## Selecting from crystals that contain germanium by minimum direct gap

Our target is a minimum direct gap of 0.9 eV, with a tolerance of 0.2 eV, somewhere among 11 crystals that contain germanium. We calculate the candidates one by one with HSE06 in VASP. Before these calculations, the structures had been relaxed with r2SCAN. To guide the choice, here is the mean atomic mass of every candidate, known before the search.

```
candidate      structure  mean atomic mass (u)
ScGe2SbTe5            Cm                105.55
SiGe               I-4m2                 50.36
HfPdGe      half-Heusler                119.18
In2Ge2O7            C2/m                 44.26
Si3Ge5                Pm                 55.93
ZrGeO4            P4/nbm                 37.98
Si7Ge               Amm2                 33.65
ZrSi5Ge6              Cm                 55.62
Ti2GeO6             C222                 29.37
TiGeO4              Pmmm                 30.75
Ge4SnC              P2_1                 70.21
```

The search is guided by a trend seen in earlier results for crystals that contain germanium. Those with a higher mean atomic mass mostly have a smaller minimum direct gap.

The search begins with Si7Ge, whose minimum direct gap is 1.2 eV.

That is too high, so the next candidate has a higher mean atomic mass: In2Ge2O7, with 44.26 u. It gives 3.9 eV.

The result for In2Ge2O7 moved away from the target, against the rule of thumb, so the mean atomic mass is not all that counts. The search goes on. Since the value is too high, we pick ScGe2SbTe5, whose mean atomic mass is higher at 105.55 u. The calculation gives 0.6 eV.

Since the value is too low, we pick Ge4SnC, whose mean atomic mass is lower at 70.21 u. The calculation gives 1.0 eV.

Its result is within the tolerance, so the search stops here with this crystal as the answer.